The question: which of 12 films that contain manganese has a maximum atomic spin moment of 2.69 μB, within 0.06 μB? The maximum atomic spin moment is calculated with PBE in Quantum ESPRESSO, one candidate at a time.

The following table lists the mean nearest-neighbour distance of the candidates. All values come from earlier calculations.

```
candidate       crystal structure    film  mean nearest-neighbour distance (Å)
MnNi2Sn(110)              Heusler   8.6 Å                                2.542
CaMnO3(100)                  Pnma  10.7 Å                                1.933
Mn2ZnAl(110)               P4/mmm   7.7 Å                                2.608
MnAl2Cu(110)               P4/mmm   4.0 Å                                2.543
MnZnTe2(10-10)              P-3m1   3.6 Å                                2.811
MnSi(001)                   P2_13   6.8 Å                                2.349
VMnBi2(11-20)               P-3m1   6.3 Å                                2.772
Mn2NiAg(110)               P4/mmm   4.1 Å                                2.522
MnAlGe(100)                P4/nmm   3.9 Å                                2.555
MnCoAs2(100)               Pmn2_1   6.9 Å                                2.335
MnP(100)                     Pnma   7.8 Å                                2.292
MnCoSi(100)                  Pnma   5.7 Å                                2.301
```

Among films that contain manganese, a larger mean nearest-neighbour distance mostly goes with a larger maximum atomic spin moment. Earlier results show this. It guides which candidate to try next. The search begins with MnP(100), which gives 2.40 μB. Below the target, so we move to a larger mean nearest-neighbour distance. MnSi(001) (2.349 Å) yields 2.69 μB. This is the crystal we were looking for. Its result matches the target, 2.69 μB.